The question addressed here is at which share of Si replaced by Ge the Young's modulus of Si (diamond) reaches 160 GPa, within 1 GPa, and calculations with CP2K at the LDA level are used to answer it. Only the settings 0, 25, 50, 75 and 100 % are accessible to the calculations, which restricts the comparison to these points.

At 100 %, the initial calculation yields 132 GPa.

A value that is too low at the very end of the range leaves only the settings on one side to be tried, and the search accordingly moved to 75 %, where the result was 142 GPa.

The last two results, joined by a straight line, point to a setting of about 30 %. The nearest one, 25 %, gives 155 GPa.

A linear estimate based on the two latest runs gives roughly 6 %, and the calculation at the closest available setting, 0 %, returns 161 GPa.

Since this meets the target of 160 GPa within the tolerance, the search ended here, having required four runs in all.